Aim: the biaxial strain in the (001) plane that brings the strain normal to the plane of Ba2TiSnO6 (Pmm2) to 0.62 %, within 0.10 %. Method: MACE-MPA-0 in MACE 0.3.16. The protocol allows runs at -1.5, -0.75, +0.75 and +1.5 % and at no other settings.

I start at −1.5 %. The result is 1.38 %.

The last run left the value too high. Given that a crystal that is stretched in a plane usually gets thinner across it, the next setting should be −0.75 %. With it I get 0.66 %. This is within the tolerance, so I stop here.